To establish the pressure at which the mean nearest-neighbour distance of Ta2Si (I4/mcm) equaled 2.571 Å to within 0.003 Å, a series of PET-OMAD-S calculations was run in UPET. Only the settings 0, 4, 8, 12 and 16 GPa were available for the calculations.

The first run, at 0 GPa, gave 2.590 Å. The result was too high, so the next setting was taken on the side indicated by the relation that pressure usually brings the atoms closer together. 8 GPa was then calculated, giving 2.556 Å. A linear estimate from the last two runs placed the target near 4.5 GPa. The run at 4 GPa, the closest available setting, yielded 2.572 Å. The result was accordingly accepted as matching the target of 2.571 Å, and the search was stopped.